## Which of the crystals of space group R3m reaches the wanted elastic constant C13?

The goal is an elastic constant C13 of 72.29 GPa, within 5.00 GPa, among 16 crystals of space group R3m. We calculate candidates one by one with PET-OMat-S in UPET.

The table below lists the volume per atom of each candidate from earlier calculations.

```
candidate,volume per atom (Å³)
CrNiTe2,25.976
Zr3N2,14.676
CoCu4AgSn2,15.006
Mn2CoCuSb2,17.637
Ta2AlC,14.527
Si13Ge,20.616
Be2Cd3S5,21.178
SrAsH,22.627
VInAsN,18.052
GaAlN2,11.195
ScAlAs2,26.135
Si9Ge2Sn3,23.714
MgZn2Cd2S5,23.099
BaSnS3,26.326
HfTiNb2C4,11.391
Zr2Ti2CN3,11.097
```

For crystals of space group R3m, earlier results link a larger volume per atom to a lower elastic constant C13 in most cases, and we pick candidates accordingly.

1. We begin with Zr3N2 and obtain an elastic constant C13 of 92.24 GPa.
2. This is too high, so we move to a crystal with a larger volume per atom: Mn2CoCuSb2, with 17.637 Å³. It gives 58.30 GPa.
3. A straight line through the last two results puts the target at a volume per atom of about 16.416 Å³. Of the crystals left, CoCu4AgSn2 comes nearest, with 15.006 Å³. It gives 76.35 GPa.

The search therefore ends with this crystal as the one we are looking for.